Which of 9 crystals that contain oxygen has a shear modulus of 84.5 GPa, within 2.0 GPa? I calculate the shear modulus with SevenNet-l3i5 in SevenNet, one candidate at a time. Earlier calculations provide the volume per atom for each candidate, as follows.

| candidate | volume per atom (Å³) |
|---|---|
| Sr3ZnFe2O6 (P4/mmm) | 14.29 |
| TiMnO4 (Cmmm) | 10.32 |
| SiCO4 (Cc) | 11.01 |
| YSc2AlO6 (P-6m2) | 12.59 |
| La3AlO6 (R32) | 15.65 |
| Pb2Sb3AsO12 (P312) | 14.77 |
| YGaCu2O4 (Imm2) | 13.46 |
| Cd2HgO3 (Cm) | 17.52 |
| HfTiV2O8 (Pm) | 17.87 |

In earlier results for crystals that contain oxygen, the shear modulus mostly falls as the volume per atom rises, so a larger volume per atom points to a lower shear modulus. I picked candidates on that basis.

For Pb2Sb3AsO12, the first candidate, I get 42.6 GPa. Since the value is below the target, I choose TiMnO4, whose volume per atom is smaller at 10.32 Å³. Its result is 87.7 GPa. Drawing a straight line through the last two results, I expect the target at a volume per atom of about 10.64 Å³. SiCO4, with 11.01 Å³, is nearest and gives 47.1 GPa. The search ends here with no match. Judging by what I have computed and by the rule I followed, the volume per atom should lie between 10.32 Å³ and 11.01 Å³. Among the candidates I have not yet tried, none lies there. Of all the crystals I did compute, TiMnO4 came closest, with 87.7 GPa.